## Looking through crystals of three elements for a set value of heat capacity at 300 K

Aim: find among 12 crystals of three elements one whose heat capacity at 300 K is 24.13 J/(K·mol of atoms), within 0.20 J/(K·mol of atoms). Candidates are run one by one with PBEsol in VASP 6.6.1. For each candidate, the volume per atom from previous calculations is listed below.

```json
[
  {"candidate": "Li2GaIr (F-43m)", "volume per atom (Å³)": 12.9},
  {"candidate": "MgZnO2 (R3m)", "volume per atom (Å³)": 11.9},
  {"candidate": "Zr2HfN3 (I4/mmm)", "volume per atom (Å³)": 11.7},
  {"candidate": "Na2HF (P4/mmm)", "volume per atom (Å³)": 12.9},
  {"candidate": "CdSiAs2 (I-42d)", "volume per atom (Å³)": 23.8},
  {"candidate": "SrFe2P2 (I4/mmm)", "volume per atom (Å³)": 15.9},
  {"candidate": "Lu2Si2O7 (C2/m)", "volume per atom (Å³)": 12.3},
  {"candidate": "BaHgO2 (R-3m)", "volume per atom (Å³)": 23.4},
  {"candidate": "Al4NiPt3 (Im-3m)", "volume per atom (Å³)": 13.8},
  {"candidate": "Mg2PI (R-3m)", "volume per atom (Å³)": 23.1},
  {"candidate": "Hf2TiC3 (P-3m1)", "volume per atom (Å³)": 11.5},
  {"candidate": "TaGaRu2 (Heusler)", "volume per atom (Å³)": 14.4}
]
```

Earlier results for crystals of three elements show that those with a larger volume per atom mostly have a higher heat capacity at 300 K, which guides the choice here. A first run on TaGaRu2 returns a heat capacity at 300 K of 23.66 J/(K·mol of atoms). Below target, hence a candidate with a larger volume per atom: SrFe2P2, with 15.9 Å³, giving 22.06 J/(K·mol of atoms). The rule of thumb fails for SrFe2P2, whose result is further off than before. So more than volume per atom is at work here. Carrying on. As the result is below the target, the next candidate should have a larger volume per atom. Mg2PI, at 23.1 Å³, comes out at 23.96 J/(K·mol of atoms). This crystal is the one sought, and the search ends.